The question was which strain along [110] under uniaxial stress brings the density of SiC (zinc blende) to 3.24 g/cm³, give or take 0.01 g/cm³. I answered it with Tersoff runs in LAMMPS 22 Jul 2025. The calculations can only be done at 0, +1.2, +2.4 and +3.6 %, so those are the values to pick from.

The first run, at 0 %, gave 3.30 g/cm³. We are too high at this point. It is known that stretching a crystal usually lowers its density. That points to +1.2 %, which gives 3.27 g/cm³. From the last two runs, a linear estimate gives roughly +2.4 %. So I ran +2.4 %, the nearest setting. That gave 3.24 g/cm³. This lies within the tolerance of the target. The search took three runs.